Calculations with PET-MAD-S 1.6 in UPET are used to find the share of P replaced by Sb at which the density of LiZnP (half-Heusler) equals 4.5 g/cm³ to within 0.1 g/cm³. The search is confined to 0, 25, 50, 75 and 100 %, since runs are possible at these settings only.

A first run at 75 % gives a value of 4.8 g/cm³.

The value exceeds the target. To establish which way to go, a run at 100 % follows. It gives 5.1 g/cm³.

The last two runs, joined by a straight line, point to roughly 50 %. Run at 50 %: 4.5 g/cm³.

This agrees with the target within tolerance, which ends the search.